## Finding the pressure for a target elastic constant C44 in LiNbO3 (R3c)

The question is at which pressure the elastic constant C44 of LiNbO3 (R3c) reaches 88 GPa, within 1 GPa. Calculations with PET-OMAD-S in UPET answer it. We can run calculations at the following settings only: 0, 4, 8 and 16 GPa.

We begin with a run at 4 GPa. This gives 68 GPa. The value so far is too low. The direction of change is not yet known. A run at 0 GPa is made to find it. It gives 61 GPa. A linear estimate from the last two runs puts the target near 15.4 GPa. The closest setting that can be used is 16 GPa. The run there gives 88 GPa. This value is close enough to 88 GPa. The search ends after three runs.